The pressure that brings the lattice parameter a of NbN (WC type) to 2.960 Å ± 0.002 Å is sought, using PBE in VASP 6.6.1. Permitted settings for the runs are 0, 2.5, 5 and 10 GPa. Intermediate values are not available.

Run 1 is at 5 GPa: 2.944 Å. The value is too low. Since pressure usually shortens the lattice parameters, the next run uses 2.5 GPa, which gives 2.952 Å. A linear estimate from the last two runs puts the target at about 0.0 GPa. The run at 0 GPa, the closest setting, gives 2.960 Å. The target is met within the tolerance, which ends the search.